## Searching crystals that contain tungsten for a chosen transverse speed of sound

The question was which of 13 crystals that contain tungsten reaches a transverse speed of sound of 2.187 km/s within 0.070 km/s, and we answered it by calculating one candidate at a time with PET-OMat-S in UPET 0.3.1.

For each candidate the volume per atom is already known from earlier calculations:

```
candidate     structure  volume per atom (Å³)
Nb2PtIrW4            Pm                  16.4
Ag2WSnO6            R-3                  12.5
HfTa4W2C7           R3m                  11.2
Ta2WMoC4           Amm2                  11.0
NiPd2WSi2          P3m1                  13.7
Ti2VMn4W           R-3m                  12.9
VW2Si6             Immm                  13.4
NbW2Si3Ge3         I4mm                  14.9
Nb5Cr4W          P4/mmm                  15.4
Co2RhW           P4/mmm                  12.6
Co3W3Si2GeSn         Pm                  14.8
TaW4Mo3            Cmmm                  16.2
NiPtW              Imm2                  14.0
```

For crystals that contain tungsten, earlier results show a lower transverse speed of sound mostly where the volume per atom is larger, so this trend guides the search.

A first calculation for HfTa4W2C7 yields a transverse speed of sound of 3.581 km/s.

Too high, so a larger volume per atom was needed next. NiPtW, with a volume per atom of 14.0 Å³, yields 2.504 km/s.

A linear estimate from the last two results points to a volume per atom of about 14.8 Å³. Among those left, Co3W3Si2GeSn (14.8 Å³) is closest, with a result of 2.169 km/s.

This lies within the tolerance around the target of 2.187 km/s, so this crystal is the one sought, found after three runs.